At which biaxial strain in the (001) plane does the in-plane stress of Sc2InN3 (Immm) come to −11.0 GPa, within 1.0 GPa? The search answers this with PET-OMAD-S calculations in UPET. Calculations are available only at -2.4, -1.2, +1.2 and +2.4 %.

The starting point is +1.2 %. There the value is 4.8 GPa. A result that is too high calls for a change of setting. The change is chosen because more stretching needs more tensile stress. −2.4 % is taken next. It yields −10.6 GPa. This is within the tolerance. The search ends here.